I wanted one of 11 crystals of two elements with a volume per atom of 29.4 Å³, within 0.4 Å³. The candidates were calculated one by one with GFN1-xTB in tblite.

These are the candidates, along with their mean atomic mass, which is already known:

| candidate | mean atomic mass (u) |
|---|---|
| Ge5Sn7 (P3m1) | 99.5 |
| Si5Sn (Cmc2_1) | 43.2 |
| ZrSe2 (P2_1/c) | 83.1 |
| Si2C (P-3m1) | 22.7 |
| Si3Ge13 (Cm) | 64.3 |
| SiC3 (C2) | 16.0 |
| Si6Sn (R3m) | 41.0 |
| Si5Sn (P2/m) | 43.2 |
| Si9Sn (Cm) | 37.1 |
| Ge11Sn5 (Pmm2) | 87.0 |
| SiGe (P3m1) | 50.4 |

For crystals of two elements, earlier results suggest that those with a higher mean atomic mass mostly have a larger volume per atom too. That helps narrow down which candidate to try.

I started with Si5Sn (P2/m), which gives 23.3 Å³.

That's below the target. Next is Si3Ge13, whose mean atomic mass is higher at 64.3 u, and it gives 23.9 Å³.

Too low means going to a higher mean atomic mass. For Ge11Sn5 (mean atomic mass 87.0 u) the result is 26.6 Å³.

Too low. Moving to a higher mean atomic mass, the next candidate is Ge5Sn7 (99.5 u), which gives 29.6 Å³.

This crystal fits 29.4 Å³, which means the search is over after four runs.